Matching a target volume per atom within crystals of space group I4_1md

The question is which of 11 crystals of space group I4_1md has a volume per atom of 34.956 Å³, within 0.700 Å³. The volume per atom is calculated with PBEsol in VASP 6.6.1, one candidate at a time.

The candidates and their known mean atomic masses are as follows.

| candidate | mean atomic mass (u) |
|---|---|
| BaInSb | 124.6 |
| MoPbO4 | 61.2 |
| TiMoN | 52.6 |
| TaCrO4 | 49.5 |
| LiVCl4 | 33.3 |
| MgZnF4 | 27.6 |
| ZrTiO4 | 33.8 |
| CaMgH4 | 11.4 |
| TaGe | 126.8 |
| Ba2S3 | 74.2 |
| LaRhAs | 105.6 |

Guide for the search: earlier results for crystals of space group I4_1md. In these, the volume per atom is mostly larger where the mean atomic mass is higher.

The search starts with CaMgH4. The calculated volume per atom is 12.519 Å³. Since the value is too low, BaInSb follows. Its mean atomic mass of 124.6 u is higher. The calculation gives 34.917 Å³. Its value meets the target of 34.956 Å³ within the tolerance. The search stops with this crystal.